An electron affinity of 4.239 eV, within 0.040 eV, was sought among 8 single layers that contain tellurium by calculating one candidate at a time with HSE06 in VASP. The crystal structures had previously been relaxed with r2SCAN+rVV10. Values of the band gap, obtained in earlier calculations, are available for all candidates and are listed below.

```
candidate   band gap (eV)
Ge2TeSe             1.266
SnSb2Te4            0.855
WTe2                1.463
PbSb2Te4            1.127
PbBi2Te4            1.443
Bi4Sb2Te8S          1.139
Ge4TeSe3            1.594
GeBi2Te4            1.400
```

In the search, use was made of the tendency, seen in earlier results for single layers that contain tellurium, of a larger band gap to go mostly with a smaller electron affinity.

First, Ge4TeSe3 was calculated, yielding an electron affinity of 3.143 eV.

As the value fell short of the target, PbSb2Te4, whose band gap is smaller at 1.127 eV, was calculated next and gave 4.230 eV.

Since the result corresponds to the target of 4.239 eV, this crystal was taken as the one sought.